Which of 10 crystals that contain palladium has a minimum direct gap of 1.035 eV, within 0.040 eV? The minimum direct gap is calculated with PBE in Quantum ESPRESSO, one candidate at a time. Before the property calculations, each structure was relaxed with PBEsol.

Already available for every candidate is its mean atomic mass:

| candidate | mean atomic mass (u) |
|---|---|
| Li2PdO2 (Immm) | 30 |
| PdSeO4 (C2/c) | 42 |
| Rb2Pd3Se4 (Fddd) | 90 |
| CdPdP4 (Pc) | 57 |
| Rb2Pd3Te4 (Fddd) | 111 |
| HgPdP4 (Pc) | 72 |
| Rb4PdPtC4 (C2/m) | 69 |
| BaSrPdO3 (Imm2) | 63 |
| ZnPdP4 (Pc) | 49 |
| Sr2PdTeO6 (I4/m) | 51 |

Guide for the choice: in earlier results for crystals that contain palladium, the minimum direct gap was mostly smaller where the mean atomic mass was higher. PdSeO4 comes first and gives 1.514 eV. Too high, so next comes a crystal with a higher mean atomic mass: Rb4PdPtC4, at 69 u. It gives 1.341 eV. The result is above the target. We move to a higher mean atomic mass and take Rb2Pd3Se4 (90 u), which gives 1.010 eV. It meets the target 1.035 eV, and the search ends with this crystal.